Calculations with r2SCAN in VASP are run on 12 crystals with the spinel structure, one after the other, until one has a minimum direct gap of 3.098 eV within 0.100 eV. Before these calculations, all structures had been relaxed with PBEsol.

The candidates and their known mean atomic mass are listed here.

```
candidate  mean atomic mass (u)
MgAl2S4                      30
MnGa2O4                      37
ZnAl2O4                      26
MnIn2O4                      50
In2HgS4                      80
In2CdO4                      58
MgIn2O4                      45
ZnAl2S4                      35
MnAl2O4                      25
Al2CdS4                      42
Mg2SiO4                      20
MgGa2O4                      33
```

For crystals with the spinel structure, a higher mean atomic mass mostly goes with a smaller minimum direct gap. The choice of candidate follows this.

We start with MnIn2O4, which gives 0.952 eV.

To bring the value up, a crystal with a lower mean atomic mass is chosen. This is MnAl2O4 (25 u), which gives 3.236 eV.

A linear estimate from the last two results gives a mean atomic mass of about 27 u. The closest remaining candidate is ZnAl2O4 (26 u), which gives 4.707 eV.

For ZnAl2O4, the value moved the wrong way. The mean atomic mass is therefore not the only factor. The search goes on. To bring the value down, a crystal with a higher mean atomic mass is chosen. This is MgIn2O4 (45 u), which gives 2.576 eV.

The linear estimate for the mean atomic mass is about 40 u. Al2CdS4 comes closest among the remaining candidates, at 42 u. Result: 3.022 eV.

This crystal matches the target. No further candidates are needed.